## Selecting crystals that contain oxygen by their band gap

We looked for a band gap of 9.34 eV, within 0.20 eV, among 10 crystals that contain oxygen. One candidate at a time was calculated with G0W0@PBE in VASP. Structural relaxation was carried out earlier with a separate method, PBEsol. The candidates and their known mean atomic mass are listed below.

| candidate | structure | mean atomic mass (u) |
|---|---|---|
| CaTi2PbO6 | Pmm2 | 43.90 |
| LiBO2 | I-42d | 12.44 |
| CaTiO3 | Amm2 | 27.19 |
| CaSnB2O6 | R-3 | 27.64 |
| ScAl2GaO6 | P-3m1 | 26.46 |
| KBe2BO3F2 | R32 | 17.10 |
| Ba2ZrSnO6 | P4/mmm | 58.06 |
| GaInBi2O6 | P-6m2 | 69.85 |
| TiGeO4 | P6_3mc | 30.75 |
| BaSrZnWO6 | F-43m | 57.02 |

The search is guided by a trend seen in earlier results for crystals that contain oxygen. In these, a higher mean atomic mass is mostly accompanied by a smaller band gap.

For the first candidate, Ba2ZrSnO6, the band gap came out as 5.08 eV. Since the value was below the target, we chose a crystal with a lower mean atomic mass. The choice was ScAl2GaO6, at 26.46 u, which gave 5.43 eV. To raise the result, the next candidate needed a lower mean atomic mass. LiBO2, with 12.44 u, gave 9.92 eV. A straight line through the last two results puts the target at a mean atomic mass of about 14.25 u. Of the remaining candidates, KBe2BO3F2 comes nearest, at 17.10 u, and it gave 9.27 eV. It is therefore the crystal that was looked for. The search required four runs.